For TaCo6Mo (P4/mmm), we searched for the pressure yielding a density of 11.68 g/cm³ within 0.02 g/cm³, with each run calculated at the PBEsol level in GPAW. Runs can be carried out only at 0, 2.5, 5, 7.5 and 10 GPa, with no intermediate settings.

A first calculation at 0 GPa gives a value of 11.49 g/cm³. So far the value is too low. It is known that pressure raises the density, and the search therefore continues with 5 GPa, for which we obtain 11.69 g/cm³. The result lies close enough to 11.68 g/cm³ to fall within the tolerance, and no further runs are needed. By interpolating between the calculated points, we estimate that exactly 11.68 g/cm³ is reached near 4.75 GPa.